## Finding the biaxial strain in the (010) plane that gives WSnO4 (Pnna) a set effective electron mass

VASP calculations with PBEsol guide the search. The target is an effective electron mass of 1.18 mₑ for WSnO4 (Pnna), within 0.10 mₑ. We vary the biaxial strain in the (010) plane. We restrict the search to the settings we can compute, which are -2.4, -1.2, 0, +1.2 and +2.4 %.

The search starts at 0 %, with a result of 1.66 mₑ.

The result lies too high. A single run cannot show the trend. We test +2.4 % and get 5.50 mₑ.

The step makes things worse. We reverse and try −1.2 %. This gives 1.16 mₑ.

The result is within the tolerance, so no further run is needed.